There are 14 crystals that contain nitrogen to choose from. We look for one with a density of 9.204 g/cm³, within 0.200 g/cm³. The density is calculated with vdW-DF-C09 in SIESTA, one candidate at a time.

We already have the mean atomic mass of each candidate. The table shows these values.

```
candidate            mean atomic mass (u)
B2SbN (P-6m2)                       39.35
ZrN (NiAs type)                     52.62
GaB3SbN3 (Pmm2)                     33.24
HfTiWN3 (Imm2)                      75.37
HfNF (half-Heusler)                 70.50
HfTiN2 (Pmmn)                       63.59
TiNb7N8 (Pmmm)                      50.64
Ga4N (Pm-3m)                        58.58
Ga2In2AsN3 (R3m)                    60.75
Ni2CN (P4/mmm)                      35.85
SiGe4SnN8 (R3m)                     39.24
ZrNF (half-Heusler)                 41.41
Mo3N2 (R3m)                         63.17
HfNb7N8 (Pmmm)                      58.81
```

Among crystals that contain nitrogen, a higher mean atomic mass mostly goes with a higher density. This is known from earlier results. It guides the choice of candidates.

1. We begin with Ga4N, which gives 5.884 g/cm³.
2. We are below the target. Next is HfNF, with a higher mean atomic mass of 70.50 u. Its result is 10.389 g/cm³.
3. By a straight line through the last two results, we need a mean atomic mass of about 67.36 u. HfTiN2 has 63.59 u, the nearest value left. Its result is 10.067 g/cm³.
4. The result is above the target. The next candidate should have a lower mean atomic mass. We take HfNb7N8, whose mean atomic mass is 58.81 u. It gives 9.093 g/cm³.

The value agrees with 9.204 g/cm³ within the tolerance. So this crystal is the one we wanted.